# Finding a target density among crystals that contain scandium

Goal: a density of 5.300 g/cm³, within 0.100 g/cm³. Candidates: 9 crystals that contain scandium. Method: MACE-MPA-0 in MACE, one candidate per run.

We already have the mean atomic mass for all candidates. They are listed here.

| candidate | mean atomic mass (u) |
|---|---|
| Sc6FeTe2 (P-62m) | 65 |
| Sc2Sn2O7 (Fd-3m) | 40 |
| ScTaGe2O8 (I-4) | 42 |
| Sc4In2BN7 (Imm2) | 37 |
| ScGa2In3N6 (C2/m) | 51 |
| LaSc2AlO6 (P-3m1) | 35 |
| ScMnAu2O4 (P-3m1) | 70 |
| ScAl2Ga5O12 (R3) | 32 |
| Sc3Hf3FeTe2 (Amm2) | 109 |

Earlier results for crystals that contain scandium give a useful rule. A higher mean atomic mass mostly comes with a higher density. So the mean atomic mass guides the choice.

For Sc3Hf3FeTe2, the first candidate, the density is 8.439 g/cm³. Since the result is too high, we choose a crystal with a lower mean atomic mass. This is ScGa2In3N6, at 51 u. Its result is 7.277 g/cm³. This is too high. So the next crystal should have a lower mean atomic mass. We take ScAl2Ga5O12, with mean atomic mass 32 u. It gives 5.367 g/cm³. This is the crystal we wanted. It took three runs.